The aim is to find, among 14 crystals that contain arsenic, a crystal whose maximum zone-centre phonon frequency without LO shift equals 423.6 cm⁻¹ to within 10.0 cm⁻¹. Candidates are evaluated successively by PET-OMAD-S calculations with UPET 0.3.1.

The candidates and their known mean atomic mass are listed as follows.

```
candidate	structure	mean atomic mass (u)
KLaAl2As2	Pm	63.64
Ga3InSbAs3	Cm	83.81
TaAgAs2	R-3m	109.67
TaAs2	C2/m	110.26
MgIrAs2	R3m	91.59
Al3AsPN	Imm2	33.47
Sc5GaAs6	P4/mmm	62.00
Al3In2As3P2	R3m	59.73
BiAs	R3m	141.95
Al3GaInAs5	Imm2	64.01
BaHg2As2	I4/mmm	137.67
CdSnAs2	I-42d	95.24
In8AsP7	Fmm2	75.64
Al3In3As5P	P3m1	69.25
```

Earlier results for crystals that contain arsenic show that those with a higher mean atomic mass mostly have a lower maximum zone-centre phonon frequency without LO shift. This tendency guides the choice of candidates. The initial candidate, Ga3InSbAs3, returns a maximum zone-centre phonon frequency without LO shift of 253.2 cm⁻¹. The value lies below the target. The next candidate, Al3In2As3P2, has a lower mean atomic mass of 59.73 u and gives 427.1 cm⁻¹. This crystal is therefore the one sought, and the search ends after two runs.